Which of 8 crystals with the cubic perovskite structure has a minimum direct gap of 1.734 eV, to within 0.100 eV? We calculate the minimum direct gap one candidate at a time with revPBE in PySCF. The structures used here come from an earlier relaxation with PBEsol.

Each candidate's mean atomic mass is available in advance, as listed below.

| candidate | mean atomic mass (u) |
|---|---|
| HfPbO3 | 87 |
| CsGeI3 | 117 |
| SrTiO3 | 37 |
| SrSnO3 | 51 |
| CaHfO3 | 53 |
| SrHfO3 | 63 |
| SrZrO3 | 45 |
| CsPbI3 | 144 |

The choice is guided by a trend seen in earlier results for crystals with the cubic perovskite structure: a higher mean atomic mass mostly means a smaller minimum direct gap.

Our first choice is CaHfO3, with a result of 4.306 eV. We need a lower value, so we choose CsGeI3 with its higher mean atomic mass of 117 u. It gives 0.298 eV. A straight line through the last two points reaches the target at a mean atomic mass near 94 u. The best match left is HfPbO3, with a mean atomic mass of 87 u, which gives 2.472 eV. We did not find the crystal we were looking for. The results and the guiding rule narrow the mean atomic mass down to the range from 87 u to 117 u, yet no untried candidate on our list sits inside it. Of everything computed, HfPbO3's value of 2.472 eV came closest.